We screen 15 crystals that contain aluminium for a shear modulus of 24.65 GPa, within 4.00 GPa, calculating one candidate after another with PBEsol in Quantum ESPRESSO 7.5.

Earlier calculations provide the formation energies below for the candidates.

```
candidate     structure  formation energy (eV/atom)
CaAlSiH            P3m1                       -0.43
ScAlGaN3           P3m1                       -1.16
AlIn2As3           P3m1                       -0.25
NbAlO4         P2_12_12                       -2.84
GaAlP2             P3m1                       -0.48
TaAlPt     half-Heusler                       -0.65
Al2BP3             Imm2                       -0.38
AlGaCu2O4         P-3m1                       -1.74
AlIn2Sb3           P3m1                       -0.07
Al2InAsP2          Imm2                       -0.41
YAl2InN4            I-4                       -1.08
Al5GaN6            P31m                       -1.35
LiAlO2         I4_1/amd                       -2.77
Al2GeSe           I-42d                       -0.31
Ta3AlC            Pm-3m                       -0.14
```

In crystals that contain aluminium, earlier results link a higher formation energy mostly to a lower shear modulus. This trend guides which candidate comes next.

The search begins with LiAlO2, at 132.35 GPa.

This is too high, so a crystal with a higher formation energy is next: Al2InAsP2, at -0.41 eV/atom. It gives 38.68 GPa.

The value is above the target. A candidate with a higher formation energy, AlIn2Sb3 at -0.07 eV/atom, gives 23.07 GPa.

AlIn2Sb3 gives 23.07 GPa and so meets the target, after three runs.